## Determination of the biaxial strain in the (001) plane at which MgSeO4 (Cmcm) attains a prescribed volume per atom

The following question is considered: at which biaxial strain in the (001) plane is a volume per atom of 12.523 Å³ obtained for MgSeO4 (Cmcm), within 0.040 Å³? It is answered by calculations with PBE in GPAW. The settings open to calculation are restricted to -1.5, 0, +1.5 and +3 %.

A value of 12.759 Å³ results from the first run, at 0 %.

The value obtained so far is too high. Since stretching a crystal usually gives it more volume, the next run is made at -1.5 %, which gives 12.523 Å³.

At -1.5 %, a value of 12.523 Å³ is obtained, which meets the target. In all, two runs were required.